For Li2CdSnS4 (Pmn2_1), the band gap depends on the biaxial strain in the (010) plane. The aim is a band gap of 2.725 eV, within 0.020 eV. We calculate it with HSE06@PBE in GPAW. Each structure had first been relaxed with a different method, r2SCAN. The choice of setting is limited. A run can be made at -1.5, 0, +1.5 and +3 % only.

The first run, at 0 %, gives 2.999 eV. This is too high. One run does not show which way to go. A second run is therefore made at −1.5 %. It gives 3.046 eV. This step took us in the wrong direction. A run at +1.5 %, on the other side, gives 2.865 eV. A straight line through the two latest results suggests about +3.8 %. Since +3 % is the nearest setting, we run there. It gives 2.712 eV. This lies within the tolerance of the target, so the search ends.

The table gives every run from the steps above. Rows follow the order of calculation.

```
strain (%),band gap (eV)
0,2.999
-1.5,3.046
1.5,2.865
3,2.712
```